**Finding the strain along [0001] under uniaxial stress that gives Co6Ni5Rh (P3m1) the wanted volume per atom**

The question here is which strain along [0001] under uniaxial stress gives Co6Ni5Rh (P3m1) a volume per atom of 11.418 Å³, within 0.007 Å³, and we settled it with MACE-MPA-0 calculations in MACE 0.3.16. Calculations are available only at -0.8, 0, +0.8 and +1.6 %, so the answer is limited to these settings.

The first run, at 0 %, gives 11.314 Å³.

So far the result is too low. Because stretching a crystal usually gives it more volume, the search continued with +0.8 % and obtained 11.364 Å³.

The last two runs, joined by a straight line, suggest roughly +1.66 %, and the nearest setting we could use, +1.6 %, yields 11.415 Å³.

That is close enough to the target, 11.418 Å³, and the search stops here after three runs.